In this exercise, the biaxial strain in the (0001) plane is varied until the density of LaFe3B4O12 (R32) lies within 0.004 g/cm³ of 4.354 g/cm³. The density is calculated with r2SCAN in VASP. You may choose from -0.75, 0, +0.75 and +1.5 %, and no other settings are possible.

A first calculation at 0 % yields 4.383 g/cm³.

So far the result is too high, and it is known that stretching a crystal usually lowers its density. The search therefore continues with +1.5 % and obtains 4.327 g/cm³.

Next, a linear estimate from the last two runs gives about +0.78 %, so the run is made at +0.75 %. It gives 4.355 g/cm³.

Since this is within the tolerance, no further runs are needed. In total the search took three runs.